I want to find, among 13 sheets that contain chlorine, one with an ionisation energy of 8.2 eV within 0.1 eV. Each candidate is calculated separately with PBEsol in GPAW 26.7.0.

The table below shows the band gap for every candidate, taken from earlier calculations.

<table>
<tr><th>candidate</th><th>band gap (eV)</th></tr>
<tr><td>MgGeBr5Cl</td><td>1.743</td></tr>
<tr><td>HgGeCl6</td><td>2.481</td></tr>
<tr><td>As2BrClO2</td><td>2.813</td></tr>
<tr><td>CaGeBr5Cl</td><td>1.800</td></tr>
<tr><td>RbNbCl6</td><td>2.141</td></tr>
<tr><td>YClO</td><td>5.013</td></tr>
<tr><td>LiBiCl4</td><td>2.795</td></tr>
<tr><td>CaCl2</td><td>5.726</td></tr>
<tr><td>NaNbCl6</td><td>2.303</td></tr>
<tr><td>AgBiCl4</td><td>1.625</td></tr>
<tr><td>Mg2Zn2Br7Cl</td><td>3.667</td></tr>
<tr><td>CaMg2Cl6</td><td>5.498</td></tr>
<tr><td>ZrSnN2Cl2</td><td>1.340</td></tr>
</table>

I choose using a trend from earlier results for sheets that contain chlorine: where the band gap is larger, the ionisation energy is mostly higher as well.

First I calculate MgGeBr5Cl: 7.1 eV.

Too low. I move to a larger band gap and choose CaMg2Cl6 (5.498 eV), which gives 8.2 eV.

This crystal meets the requirement, and the search ends.